# Screening crystals that contain selenium for a target formation energy

Among 10 crystals that contain selenium, the one with a formation energy of -0.382 eV/atom, within 0.020 eV/atom, was sought by calculating one candidate after another with LDA in CP2K. The following table gives the known mean atomic mass of each candidate.

```json
[
  {"candidate": "GeSn2Te2Se2 (C2/m)", "mean atomic mass (u)": 103},
  {"candidate": "GaCd2AgSe4 (I-42m)", "mean atomic mass (u)": 90},
  {"candidate": "SbAsTe2Se (C2/m)", "mean atomic mass (u)": 106},
  {"candidate": "VTeSe (P-3m1)", "mean atomic mass (u)": 86},
  {"candidate": "Sb4TeSe5 (Cm)", "mean atomic mass (u)": 101},
  {"candidate": "HgSe (rock salt)", "mean atomic mass (u)": 140},
  {"candidate": "In4SeS3 (Pm)", "mean atomic mass (u)": 79},
  {"candidate": "ZnSn5Se6 (Cmm2)", "mean atomic mass (u)": 94},
  {"candidate": "Zn3Cd2Se5 (R3m)", "mean atomic mass (u)": 82},
  {"candidate": "Ga2SeS (R3m)", "mean atomic mass (u)": 63}
]
```

Earlier results for crystals that contain selenium show that those with a higher mean atomic mass mostly have a higher formation energy, and this guided the choice of candidates.

The first candidate is SbAsTe2Se, whose formation energy comes out as -0.108 eV/atom. The value is too high, which points to a crystal with a lower mean atomic mass, and In4SeS3, whose mean atomic mass is 79 u, yields -0.604 eV/atom. From a straight line through the last two results, the target should lie at a mean atomic mass of about 91 u. Among the remaining crystals, GaCd2AgSe4, at 90 u, is closest and gives -0.465 eV/atom. Drawing a straight line through the last two points gives a mean atomic mass of roughly 97 u for the target, and the nearest remaining candidate, ZnSn5Se6 (94 u), yields -0.248 eV/atom. No untried candidate lies in the range where the search now points. The results so far, read together with the guiding rule, indicate a mean atomic mass between 90 u and 94 u for the wanted crystal, and every candidate not yet computed lies outside it. The search therefore concludes here, with GaCd2AgSe4 at -0.465 eV/atom as the closest result.